This part of the data set asks at which biaxial strain in the (0001) plane the band gap of ScAuO2 (P6_3/mmc) reaches 1.845 eV, within 0.010 eV. The answer comes from calculations with optB88-vdW in VASP. Before these calculations, all structures were relaxed with a different method, PBEsol. The data set contains runs for -1, -0.5, 0, +0.5 and +1 %, and for no other settings.

A first run is made at +1 %. It gives 2.047 eV. The search started at one end of the available settings. That first value is too high, so the remaining candidates all lie on one side, and +0.5 % comes next. Its result is 1.986 eV. A linear estimate from the last two runs gives about -0.66 %. The next run is therefore at -0.5 %, the nearest available setting, and the result is 1.841 eV. That lies close enough to the target of 1.845 eV, so no further runs are needed.

The following table gives each of these runs in turn, in the same order as they were carried out.

```
strain (%)  band gap (eV)
1                   2.047
0.5                 1.986
-0.5                1.841
```